Which of the crystals that contain phosphorus has the wanted maximum atomic spin moment

The question is which of 9 crystals that contain phosphorus has a maximum atomic spin moment of 2.47 μB, within 0.09 μB. I calculated the maximum atomic spin moment with PBEsol in the unnamed code, one candidate at a time.

The table below lists the mean nearest-neighbour distance of each candidate, as known from earlier calculations.

| candidate | mean nearest-neighbour distance (Å) |
|---|---|
| Co6AsP (C2) | 2.2300 |
| FeNiP4 (P2/m) | 2.2073 |
| MnCoP (Pnma) | 2.2281 |
| MnFeP2 (Cc) | 2.2214 |
| Mn2P (P-62m) | 2.2917 |
| Mn2PCl (Cm) | 2.2374 |
| ScMnNi2P2 (Pmc2_1) | 2.3237 |
| Na4Mn4As3P (Pmm2) | 2.5184 |
| Ni8PC (P4/mmm) | 2.0400 |

Earlier results for crystals that contain phosphorus show that a larger mean nearest-neighbour distance mostly goes with a larger maximum atomic spin moment, so that's a useful guide for picking the next candidate. The first candidate is MnFeP2, and its maximum atomic spin moment comes out at 1.13 μB. The value falls short, so the search moves to a larger mean nearest-neighbour distance. Mn2P, with 2.2917 Å, comes out at 2.45 μB. This crystal fits 2.47 μB, which means the search is over after two runs.